We search for the pressure that brings the density of Ge2Se6C (C222) to 4.23 g/cm³ ± 0.02 g/cm³, using r2SCAN+D3(BJ)-ATM in the unnamed plane-wave code. Runs are restricted to 0, 1.5, 3 and 4.5 GPa, with no intermediate settings possible.

We start at 1.5 GPa and obtain 4.10 g/cm³. The search moves to 3 GPa, because the value is too low and pressure raises the density. The result there is 4.23 g/cm³. The tolerance is met, and the search concludes.